# Finding a target effective electron mass among crystals of four elements

Target: an effective electron mass of 0.181 mₑ ± 0.020 mₑ, among 11 crystals of four elements. Each effective electron mass is calculated individually with r2SCAN in GPAW. The table lists the minimum direct gap of each candidate, taken from earlier calculations.

| candidate | structure | minimum direct gap (eV) |
|---|---|---|
| Mg4Te2SeS | P3m1 | 2.34 |
| AlTlCdTe4 | I-4 | 0.91 |
| HfSi2SnO8 | P2 | 4.39 |
| Ga5InAs3P3 | P3m1 | 1.16 |
| Mg3Zn2CdTe6 | Pm | 1.78 |
| CuAgC4N6 | Amm2 | 2.66 |
| NaCuH2S2 | Pccm | 2.03 |
| MgZnTeSe | Pmm2 | 1.83 |
| LuScSi2O7 | C2 | 5.39 |
| YNbNi2Sn2 | R3m | 0.97 |
| Sr2ZrHfO6 | Fm-3m | 4.10 |

Earlier results for crystals of four elements show that those with a larger minimum direct gap mostly have a larger effective electron mass. This guides the choice of the next candidate. For NaCuH2S2, the first candidate, the calculated effective electron mass is 0.412 mₑ. Above the target, so the search turns to a smaller minimum direct gap. Mg3Zn2CdTe6, at 1.78 eV, yields 0.149 mₑ. The value falls short. MgZnTeSe, with a larger minimum direct gap of 1.83 eV, is tried next and gives 0.175 mₑ. This crystal matches the target of 0.181 mₑ, and the search ends after three runs.